HgSe (zinc blende), strain normal to the plane. Want 1.037 %, within 0.200 %. Will scan biaxial strain in the (111) plane. PBE calculations in the unnamed plane-wave code. The available settings are -2.4, -1.2, +1.2 and +2.4 %. Nothing in between can be run.

Started at -2.4 %. Result: 2.017 %. So far the value is too high. We know that a crystal that is stretched in a plane usually gets thinner across it. That points to -1.2 %, which gives 0.995 %. Close enough to 1.037 %. Search done after two runs.